The aim is to find the strain along [010] under uniaxial stress that brings the volume per atom of HfTaSi (Amm2) to 17.507 Å³ within 0.010 Å³, using PBE calculations performed in VASP. The available runs are restricted to the settings -3, -1.5, 0, +1.5 and +3 %.

The initial run is made at 0 % and gives 17.574 Å³. As the current value is too high and stretching a crystal usually gives it more volume, the search moves to −3 %. The result there is 17.442 Å³. From the last two runs, a linear estimate puts the target at approximately −1.5 %. The next run is therefore at −1.5 %, the nearest setting available, and gives 17.506 Å³. The value is within the tolerance of the target, so the search stops here, after three runs in total.